The task is to determine the strain along [010] under uniaxial stress that brings the effective hole mass of MgCd2SnO4 (Amm2) to 0.647 mₑ ± 0.006 mₑ, by calculations with r2SCAN+D3(BJ) in GPAW. Runs can be performed at -2, -1, 0, +1 and +2 % and at no other settings.

At 0 %, the starting point, the result is 0.700 mₑ. Since the value is too high and one run cannot indicate the direction, +2 % is tried next and gives 0.757 mₑ. A straight line through the last two runs reaches the target at about -1.9 %. The nearest available setting is -2 %, which gives 0.643 mₑ. The search ends here, after three runs. The result is within the tolerance.